There are 10 crystals of space group I-4m2 to choose from, and the aim is a band gap of 3.0 eV, within 0.1 eV. Each candidate's band gap is computed separately at the r2SCAN level in VASP 6.6.1.

For each candidate the mean nearest-neighbour distance has been computed before, and the results are set out here.

```
candidate  mean nearest-neighbour distance (Å)
SiPbO4                                    1.84
ZrBN2Cl                                   1.79
HfTiO4                                    1.98
NaTlSe2                                   2.96
Zn2CdSeS2                                 2.40
GaInAsP                                   2.47
HfCoNiSi2                                 2.36
Zn4CdO5                                   2.00
GaInSbAs                                  2.59
Al5As3P2                                  2.41
```

In earlier results for crystals of space group I-4m2, the mean nearest-neighbour distances and band gaps have mostly moved in opposite directions, a larger mean nearest-neighbour distance usually meaning a smaller band gap. The selection follows this pattern.

For Al5As3P2, the first crystal calculated, the band gap is 1.8 eV. The value lies below the target, and Zn4CdO5, whose mean nearest-neighbour distance of 2.00 Å is smaller, is tried next. The result is 0.7 eV. The calculation for Zn4CdO5 runs counter to the rule of thumb and takes the result further from the target. Clearly, the mean nearest-neighbour distance is not the whole story, and the search continues. Being too low, the result points towards a smaller mean nearest-neighbour distance. The choice falls on ZrBN2Cl (1.79 Å), which gives 3.0 eV. The result agrees with the target of 3.0 eV to within the tolerance, so this crystal is the one required.